## Finding the biaxial strain in the (10-10) plane that gives ZnCd3SeS3 (R3m) the wanted minimum direct gap

For ZnCd3SeS3 (R3m), we search for the biaxial strain in the (10-10) plane that gives a minimum direct gap of 1.966 eV, within 0.010 eV. Each run uses HSE06 in the unnamed plane-wave code. We relax the crystal structures with PBEsol before these calculations. We pick the answer from 0, +0.8, +1.6 and +2.4 %, because those are the only settings we can run.

We begin with +1.6 %, which gives 2.036 eV. This is too high, and one run does not show which way to go, so we try +0.8 % next. It gives 2.105 eV.

A straight line through the last two points meets the target at roughly +2.41 %. At +2.4 %, the nearest setting, we get 1.966 eV. We reach the target with +2.4 %, which gives 1.966 eV.